This section determines the share of P replaced by Si at which the lattice parameter c of FePS (P2_1/c) reaches 5.5432 Å, within 0.0010 Å, using r2SCAN calculations in the unnamed plane-wave code. Calculations are available only at the settings 0, 6.25, 12.5 and 25 %.

At 6.25 %, the initial run gives 5.5485 Å.

To learn which way to move from a value above the target, a second calculation is carried out at 12.5 %. It gives 5.5567 Å.

A straight line through the last two runs reaches the target at about 2.2 %. The nearest available setting is 0 %, which gives 5.5435 Å.

This value lies within the tolerance of the target, so the search stops here.